### Screening crystals of three elements by longitudinal speed of sound

Which of 13 crystals of three elements has a longitudinal speed of sound of 4.746 km/s, within 0.200 km/s? We calculate the longitudinal speed of sound for one candidate at a time, with PBEsol in GPAW.

For all candidates the mean atomic mass is known in advance. Here it is:

\begin{tabular}{lrr}
\hline
candidate & structure & mean atomic mass (u) \\
\hline
TaNb2C3 & P-3m1 & 67.1 \\
LiGaS2 & P-3m1 & 35.2 \\
NaLiS2 & C2/m & 23.5 \\
GaB3As4 & Pmm2 & 50.2 \\
MgHg2Te3 & I-4m2 & 134.7 \\
Cd5Te4Se & R3m & 115.1 \\
Ti2AlGa & Cmmm & 48.1 \\
Li2ZnGe & F-43m & 38.0 \\
ZrSiTe & P4/nmm & 82.3 \\
Hg3TeS2 & I-4m2 & 132.2 \\
CdSiSb2 & I-42d & 96.0 \\
TiAl5Rh & P4/mmm & 40.8 \\
CaMgTe2 & P3m1 & 79.9 \\
\hline
\end{tabular}

We draw on earlier results for crystals of three elements. In these, a higher mean atomic mass mostly means a lower longitudinal speed of sound. That steers the choice.

We start with MgHg2Te3. The result is 2.954 km/s.

We need a higher value, so we move to a lower mean atomic mass. CdSiSb2 has 96.0 u and gives 3.934 km/s.

Fit a straight line to the last two results. The target sits at a mean atomic mass of about 63.9 u. TaNb2C3, with 67.1 u, is the best match left and yields 7.849 km/s.

We draw a straight line through the last two points. It predicts the target near a mean atomic mass of 90.0 u. The closest remaining candidate is ZrSiTe (82.3 u). Its result is 4.877 km/s.

This is within the tolerance of the target, and the search stops after four runs.